Which of the crystals of space group I-42m comes closest to a target effective hole mass

The question is which of 12 crystals of space group I-42m has an effective hole mass of 0.609 mₑ, within 0.030 mₑ. The effective hole mass is calculated with HSE06 in VASP 6.6.1, one candidate at a time. Here is the band gap for each candidate, taken from earlier calculations:

\begin{tabular}{lr}
\hline
candidate & band gap (eV) \\
\hline
LiAlCd2Te4 & 2.385 \\
InCd2CuS4 & 1.518 \\
B4AsP3 & 1.911 \\
CdAg2I4 & 2.950 \\
CdCu2SiTe4 & 1.313 \\
Be2GaCuS4 & 3.421 \\
AgAu2PSe4 & 0.418 \\
Cu2AgPSe4 & 1.445 \\
Li2AgPSe4 & 2.379 \\
NaAlCd2Te4 & 2.000 \\
Li2CdSnS4 & 3.054 \\
Mg2AlCuS4 & 3.522 \\
\hline
\end{tabular}

To pick the next candidate, it helps that earlier results for crystals of space group I-42m show the effective hole mass mostly rising with the band gap: a larger band gap tends to mean a larger effective hole mass.

First up is InCd2CuS4, which gives 0.519 mₑ. Too low. Moving to a larger band gap, the next candidate is B4AsP3 at 1.911 eV, giving 0.265 mₑ. Here B4AsP3 breaks the rule of thumb, moving away from the target, so more than band gap matters. To bring the value up, CdAg2I4 is next, as its band gap is larger (2.950 eV). The result is 0.621 mₑ. Close enough: this is the crystal that was wanted.